## Finding the biaxial strain in its plane that gives ZrNCl (single layer) a chosen band gap

We want to find the biaxial strain in its plane at which ZrNCl (single layer) has a band gap of 1.525 eV, give or take 0.020 eV. To get there we run WC calculations in SIESTA. The list of possible settings is short: -2.4, -1.2, 0, +1.2 and +2.4 %. Nothing outside that list can be run.

The first run is at 0 %, and it gives 1.732 eV.

The result is too high, and we need a second point to know which way to move. At −2.4 % we get 1.968 eV.

From the last two runs, a linear estimate says about +2.1 %. We go to +2.4 %, as close as we can get, and the result is 1.528 eV.

That is within the tolerance, and the search stops after three runs.